### Which of the crystals of four elements has the wanted formation energy

We seek, among 9 crystals of four elements, one with a formation energy of -3.17 eV/atom (tolerance 0.05 eV/atom). Candidates are calculated one by one with PBEsol in the unnamed plane-wave code.

We begin with the mean nearest-neighbour distance of each candidate, known from earlier calculations.

| candidate | mean nearest-neighbour distance (Å) |
|---|---|
| MgZn3CdO5 (Cm) | 1.9866 |
| SrNiCuAs2 (I-4m2) | 2.5619 |
| Ti3Al2Mo3C4 (P-3m1) | 2.2061 |
| Y2TaN3O (Immm) | 2.0544 |
| Cd2Co3Ni3C2 (P-4m2) | 2.0477 |
| TiTaNbN3 (Amm2) | 2.1782 |
| Hf2NbAlO8 (I-4) | 1.8919 |
| Ti2TaMoSi4 (Pmm2) | 2.5950 |
| Ba2FeHgS4 (P4/mmm) | 2.5146 |

Earlier results for crystals of four elements show that those with a larger mean nearest-neighbour distance mostly have a higher formation energy. This guides the choice.

The first candidate is Ti2TaMoSi4. Its formation energy comes out at -0.47 eV/atom.

Above target, so the next candidate has a smaller mean nearest-neighbour distance. This is MgZn3CdO5, at 1.9866 Å, giving -1.60 eV/atom.

The value is too high. Moving to a smaller mean nearest-neighbour distance, Hf2NbAlO8 (1.8919 Å) gives -3.19 eV/atom.

Hf2NbAlO8 meets the target with -3.19 eV/atom, after three runs.